The search covers 12 films with (100) faces, with a target electron affinity of 3.856 eV and a tolerance of 0.100 eV. Calculations are made with PBE in GPAW, one candidate at a time.

Earlier calculations give the following values of band gap for the candidates.

| candidate | crystal structure | film | band gap (eV) |
|---|---|---|---|
| Si2Ge(100) | C2/m | 5.9 Å, H-capped | 1.516 |
| KClO3(100) | Pnma | 6.9 Å | 5.565 |
| BaClF(100) | P4/nmm | 8.9 Å | 5.099 |
| Na4MgTe2Cl2(100) | I4/mmm | 8.8 Å | 1.225 |
| In5AsP4(100) | Imm2 | 6.4 Å | 0.672 |
| Sc3AlIn2N6(100) | C2/m | 13.5 Å | 1.506 |
| LiBeAs(100) | – | 9 Å, Li at the surface | 1.077 |
| MgZn2SeS2(100) | I-4m2 | 6.0 Å | 2.161 |
| Al5AsP4(100) | I-4 | 13.2 Å | 0.479 |
| Y2ScInN4(100) | I-4m2 | 4.8 Å | 1.016 |
| GeTe(100) | Pnma | 12.0 Å | 0.712 |
| LaTi2TaO8(100) | I-4m2 | 7.1 Å | 3.121 |

The choice is guided by a trend seen in earlier results for films with (100) faces: as the band gap rises, the electron affinity mostly falls. For LiBeAs(100), the first candidate, the electron affinity comes out as 3.143 eV. Since the value is too low, Al5AsP4(100) is calculated next for its smaller band gap of 0.479 eV. The result is 4.580 eV. The linear estimate based on the last two results is a band gap of 0.780 eV. GeTe(100), with 0.712 eV, is the closest candidate left, and 3.572 eV is obtained. The result is too low. In5AsP4(100), whose band gap is smaller at 0.672 eV, follows and gives 4.479 eV. For the target of 3.856 eV, the search was concluded without a result. It is inferred from the computed values and the search rule that a band gap between 0.672 eV and 0.712 eV would be needed. No untried candidate is found in that window. The closest computed value, 3.572 eV, belongs to GeTe(100).